This search determines the strain along [1-100] under uniaxial stress that brings the volume per atom of Al4C3 (R-3m) to 11.429 Å³ (tolerance 0.010 Å³). Each run is a CHGNet 0.3.0 calculation in the chgnet package. Runs are available only at -4.5, -3, -1.5 and 0 %.

The first run, at 0 %, gives 11.655 Å³.

The last result is too high. Given that stretching a crystal usually gives it more volume, the search continues with -3 %. The result there is 11.524 Å³.

A linear estimate from the last two runs puts the target near -5.2 %. The closest setting available is -4.5 %, and it yields 11.431 Å³.

The result matches the target of 11.429 Å³ within the tolerance, so the search stops after three runs.